For Ba2NaLiH6 (Fm-3m), we look for the share of Ba replaced by Sr at which the mean nearest-neighbour distance equals 2.08 Å within 0.01 Å. Each run uses PBE in VASP 6.6.1. The setting must come from the list 0, 25, 50, 75 and 100 %, as these are the only values at which a run is possible.

A first calculation at 75 % returns 2.10 Å. We are above the target but cannot yet tell which way to move, so we calculate at 25 % as well. This gives 2.14 Å. A linear estimate from the last two runs places the target near 100 %. We run at 100 %, the closest available setting, and obtain 2.08 Å. The value falls within the tolerance, which concludes the search.